### A crystal with a prescribed ionisation energy from among films that contain silicon

The question here is which of 11 films that contain silicon has an ionisation energy of 4.52 eV, to within 0.08 eV. I calculated the ionisation energy of the candidates one after another with WC, using SIESTA. Table 1 lists the band gap of each candidate, taken from earlier calculations.

```
candidate       crystal structure                               film  band gap (eV)
SiGe2Sn(11-20)                R3m                    6.2 Å, H-capped           1.32
Si7C(11-20)                  P3m1                              7.3 Å           0.41
SiGe(110)             zinc blende                    7.9 Å, H-capped           1.25
Si3Sn(100)                 Pmn2_1                    6.0 Å, H-capped           1.38
SnSiO4(010)                     –             10 Å, O at the surface           1.03
Si3Br(111)                      –  10 Å, H-capped, Br at the surface           0.79
Si3N4(0001)                P6_3/m                              4.4 Å           1.13
Y2Si3N4O3(100)            P-42_1m                              7.6 Å           1.39
Si3H(111)                       –   10 Å, H-capped, H at the surface           1.05
Si3Cl(111)                      –  10 Å, H-capped, Cl at the surface           0.86
Si3F(111)                       –   10 Å, H-capped, F at the surface           0.83
```

For films that contain silicon, previous results indicate that the ionisation energy is mostly lower when the band gap is larger. This guided my selection. The first candidate was Si3Cl(111), for which I obtained an ionisation energy of 5.59 eV. The result lies above the target, which calls for a larger band gap. I took SiGe(110), at 1.25 eV, and its calculation gave 4.57 eV. This crystal is therefore the one I was looking for.